### Finding the biaxial strain in the (001) plane at which Y2Sc3InN6 (Cm) reaches a wanted mean nearest-neighbour distance

At which biaxial strain in the (001) plane does the mean nearest-neighbour distance of Y2Sc3InN6 (Cm) reach 2.2612 Å, within 0.0040 Å? We answer this with PBE calculations in VASP. Runs can be performed at -3.6, -2.4, -1.2 and 0 %, but not at any intermediate setting.

We start at 0 %, which gives 2.2894 Å. Because stretching a crystal usually moves its atoms apart, a value that is too high points toward -1.2 %. That run gives 2.2728 Å. By a linear estimate the target lies near -2.0 %. The nearest setting we can use is -2.4 %, which gives 2.2541 Å. Between the neighbouring settings -2.4 % and -1.2 % the result passes through 2.2612 Å, yet neither run falls within the tolerance. Of the two, -2.4 % is closer, giving 2.2541 Å. Interpolating linearly, we expect the target at roughly -1.9 %.